At which share of Zn replaced by Ag does the density of Zn (Cmcm) come to 8.83 g/cm³, within 0.20 g/cm³? This is answered with calculations using PET-MAD-S 1.6 in UPET 0.3.1. At settings other than 25, 50, 75 and 100 %, no runs could be done.

Starting at 25 % gives a value of 8.45 g/cm³. With the first run at the limit of the range and its value too low, only the settings on the far side were left to try. 50 % came next and gave 9.23 g/cm³. Both 25 % and 50 % miss the target of 8.83 g/cm³, one from above and one from below, and no setting lies between them. The closer one is 25 %, which gave 8.45 g/cm³. Drawing a straight line between the two results gives about 37 % for the target.